Among 11 crystals that contain nitrogen, one with an effective electron mass of 0.224 mₑ, within 0.020 mₑ, is sought. Calculations use PBEsol in VASP 6.6.1, one candidate per run.

The band gap of each candidate is known from earlier calculations and is listed below.

| candidate | structure | band gap (eV) |
|---|---|---|
| Y2Al4GaInN8 | C2/m | 0.8 |
| YScN2 | P-4m2 | 1.7 |
| CsAuC2N2 | R-3 | 3.4 |
| YGaIn4N6 | Cm | 0.6 |
| YSc4AlIn2N8 | C2/m | 1.1 |
| Si2PbN4 | Pm | 0.8 |
| Li9P2N | R-3m | 0.9 |
| InBN2 | P-4m2 | 0.8 |
| ScInN2 | Fd-3m | 1.6 |
| Al4GaBN6 | Cm | 3.8 |
| AlGa2BN4 | Amm2 | 2.5 |

Earlier results for crystals that contain nitrogen show that those with a larger band gap mostly have a larger effective electron mass. This guides the choice of the next candidate.

The first candidate is Al4GaBN6, with an effective electron mass of 0.328 mₑ. The value is too high. CsAuC2N2, whose band gap is smaller at 3.4 eV, gives 0.768 mₑ. CsAuC2N2 does not follow the rule of thumb. Its result moved away from the target, so band gap alone does not decide. YGaIn4N6 follows, chosen for its smaller band gap of 0.6 eV. Result: 0.109 mₑ. From a straight line through the last two points, the target lies at a band gap of roughly 1.1 eV. YSc4AlIn2N8, with 1.1 eV, comes closest and gives 0.376 mₑ. To bring the value down, Y2Al4GaInN8 (band gap 0.8 eV, so smaller) is tried: 0.210 mₑ. The result lies within the tolerance, so the search stops at this crystal.